# Searching crystals of four elements for a wanted effective hole mass

Goal: an effective hole mass of 0.53 mₑ, within 0.02 mₑ, among 10 crystals of four elements. Method: r2SCAN in VASP 6.6.1, applied to one candidate after another. The atomic positions and cells had already been relaxed with PBE+D3(BJ).

The minimum direct gap of every candidate is known from earlier calculations. Here they are.

| candidate | structure | minimum direct gap (eV) |
|---|---|---|
| Ga4TeSe2S | R3m | 0.954 |
| TiSn4SeS9 | P3m1 | 0.539 |
| BiSb3Te2Se4 | Pm | 0.459 |
| WMoSe2S2 | Cm | 1.519 |
| W3MoSe2S6 | Cm | 1.508 |
| Ga4TeSe2S | P3m1 | 0.976 |
| BaBiS2F | P4/nmm | 1.157 |
| ZrHf2Se3S3 | Cm | 0.971 |
| WMoSeS3 | Cm | 1.650 |
| GeSn3Se3S5 | Pm | 0.814 |

Earlier results on crystals of four elements help here. Where the minimum direct gap is larger, the effective hole mass is mostly larger. The next candidate is chosen on this basis. The first candidate is Ga4TeSe2S (P3m1). Its effective hole mass comes out as 0.31 mₑ. The last result is too low. So the next candidate has a larger minimum direct gap: W3MoSe2S6, at 1.508 eV. It gives 0.68 mₑ. The linear estimate from the last two results is a minimum direct gap of about 1.292 eV. Among the remaining candidates, BaBiS2F is nearest, with 1.157 eV. The result is 0.65 mₑ. The search ends here without a match. From the results so far and the rule that guided the search, the wanted crystal should have a minimum direct gap between 0.976 eV and 1.157 eV. None of the untried candidates has a minimum direct gap in that range. The closest result was that of BaBiS2F, at 0.65 mₑ.